### Screening sheets that contain sulfur for a target interlayer binding energy

The target is an interlayer binding energy of 0.292 J/m² ± 0.010 J/m². Among 11 sheets that contain sulfur, candidates are calculated one by one using rev-vdW-DF2 (VASP 6.6.1).

From earlier calculations, the candidates have the following layer spacings:

\begin{tabular}{lrr}
\hline
candidate & form & layer spacing (Å) \\
\hline
GaS & parallel, S over Ga & 7.74 \\
NiSO & turned 180°, O over O & 4.45 \\
SnBiSbS4 & turned 180°, S over S & 13.63 \\
MgSiS3 & parallel, S over a deeper S & 8.91 \\
TaS2 & turned 180°, S over Ta & 6.00 \\
GeSb2Te3S & parallel, Te over Te & 14.52 \\
GaInS2 & turned 180°, S over a hollow & 7.92 \\
Bi2S3 & parallel, S over S & 10.20 \\
NbS2 & turned 180°, S over S & 6.52 \\
GeSb2S4 & parallel, S over Sb & 12.97 \\
WTeS & turned 180°, S over W & 6.63 \\
\hline
\end{tabular}

Previous results for sheets that contain sulfur establish a tendency for the interlayer binding energy to be lower where the layer spacing is larger. The search makes use of this.

Initial candidate: NiSO, with 0.638 J/m². The next candidate, GeSb2S4, has a larger layer spacing of 12.97 Å, chosen because the last result was too high. Its result is 0.296 J/m². With this result, the crystal matching the target of 0.292 J/m² is found.